Question: which of 9 crystals that contain tantalum has a density of states near the Fermi level of 0.226 states/eV per atom, within 0.020 states/eV per atom? The density of states near the Fermi level is calculated with HISS in the unnamed code, one candidate at a time. Structures: relaxed first with r2SCAN, a separate method.

The table gives the mean atomic mass, known for all candidates.

| candidate | mean atomic mass (u) |
|---|---|
| Ti2TaBi (P4/mmm) | 121.42 |
| TaNb4Mo5 (P4/mmm) | 103.23 |
| TaSiGe (F222) | 93.89 |
| TaMo2 (P4/mmm) | 124.28 |
| TaAlCo2 (Heusler) | 81.45 |
| Ta2NbWSi4 (Pmm2) | 93.87 |
| TaAu (P4/nmm) | 188.96 |
| Ta2Nb2VN5 (P-6m2) | 66.87 |
| TiTaAl6 (P4/mmm) | 48.84 |

In crystals that contain tantalum, the density of states near the Fermi level is mostly higher where the mean atomic mass is higher. Earlier results show this, and we use it to choose. The first candidate is Ta2Nb2VN5. Its density of states near the Fermi level comes out at 0.027 states/eV per atom. Since the result is too low, the next candidate has a higher mean atomic mass. This is TaNb4Mo5, with 103.23 u. Its result: 0.602 states/eV per atom. Linear estimate from the last two results: a mean atomic mass of about 79.45 u. The nearest remaining candidate is TaAlCo2 (81.45 u). Result: 0.225 states/eV per atom. This is the crystal that was sought.